Screening crystals that contain gallium for a target formation energy

Using VASP 6.6.1 with PBEsol, I determine which of 14 crystals that contain gallium has a formation energy of -0.417 eV/atom, to within 0.050 eV/atom, by calculating one candidate after another.

Earlier calculations give the following volume per atom for the candidates.

| candidate | volume per atom (Å³) |
|---|---|
| Ga3In2Sb5 (Imm2) | 30.898 |
| Ga2In2As3N (Fmm2) | 21.687 |
| Li2GaBiO4 (P-3m1) | 13.645 |
| Sc3GaInN5 (R3m) | 11.114 |
| Ga4As2PN (Ama2) | 18.595 |
| Al5GaP4N2 (Cm) | 16.583 |
| Sc2AlGa3N6 (Pm) | 9.898 |
| LaGaCd (P-6m2) | 24.406 |
| AlGa2As3 (Cm) | 22.770 |
| Ga2Pd (antifluorite) | 17.111 |
| Ga3As2N5 (I-4m2) | 12.904 |
| GaIn3As2P2 (P-4m2) | 25.351 |
| Ga4N3F3 (Cm) | 11.068 |
| YAl6GaN8 (C2/m) | 9.370 |

Guide for the search: among crystals that contain gallium, earlier results show that a larger volume per atom mostly comes with a higher formation energy. My first calculation is for Al5GaP4N2. It gives -0.602 eV/atom. Too low. The next candidate has a larger volume per atom: Ga4As2PN (18.595 Å³). The result is -0.303 eV/atom. I estimate with a straight line through the last two results that the target lies at a volume per atom of about 17.828 Å³. The nearest remaining candidate, Ga2Pd (17.111 Å³), gives -0.444 eV/atom. This crystal is the one I was looking for, so the search ends here.